Which of 8 crystals that contain iron has a net spin moment per atom of 0.503 μB, within 0.060 μB? The net spin moment per atom is calculated with rSCAN in VASP 6.6.1, one candidate at a time. All crystal structures had first been relaxed with PBE. Earlier calculations give the following density of states near the Fermi level for the candidates.

```json
[
  {"candidate": "MnFeCo2Ni4 (Pmm2)", "DOS within 0.2 eV of the Fermi level (states/eV per atom)": 0.658},
  {"candidate": "Fe3Co2Pt (Cmmm)", "DOS within 0.2 eV of the Fermi level (states/eV per atom)": 0.691},
  {"candidate": "FeNiGe2 (Pmc2_1)", "DOS within 0.2 eV of the Fermi level (states/eV per atom)": 0.543},
  {"candidate": "Fe2CoPd (P-6m2)", "DOS within 0.2 eV of the Fermi level (states/eV per atom)": 1.130},
  {"candidate": "Ba2TaFeO6 (P4/mmm)", "DOS within 0.2 eV of the Fermi level (states/eV per atom)": 0.140},
  {"candidate": "Li2FeTe2 (P-4m2)", "DOS within 0.2 eV of the Fermi level (states/eV per atom)": 0.229},
  {"candidate": "FeCoNi2 (Cmmm)", "DOS within 0.2 eV of the Fermi level (states/eV per atom)": 0.627},
  {"candidate": "LaFe2SbO6 (R3)", "DOS within 0.2 eV of the Fermi level (states/eV per atom)": 0.477}
]
```

Earlier results show a pattern for crystals that contain iron. Those with a higher density of states near the Fermi level mostly also have a larger net spin moment per atom, which guides the next pick. Calculated first, Fe3Co2Pt has a net spin moment per atom of 2.191 μB. That is too high, so a crystal with a lower density of states near the Fermi level is next: Li2FeTe2, at 0.229 states/eV per atom. It gives 0.800 μB. The result exceeds the target, so the search moves to a lower density of states near the Fermi level: Ba2TaFeO6 (0.140 states/eV per atom) yields 0.478 μB. This is the crystal that was sought, and the search ends.